Here is the question. At which biaxial strain in the (001) plane does the volume per atom of Ta2NbWO8 (Imm2) reach 11.43 Å³, within 0.02 Å³? We answer it with PET-MAD-S 1.6 calculations in UPET 0.3.1. The catch is that runs exist for -1.6, -0.8, 0, +0.8 and +1.6 % and for nothing in between.

Start with −0.8 %. The value comes out at 11.52 Å³. The value came out too high. What we know is that stretching a crystal usually gives it more volume. So −1.6 % is the sensible next step. It gives 11.43 Å³. That meets the target. At −1.6 % the value is 11.43 Å³. It took two runs.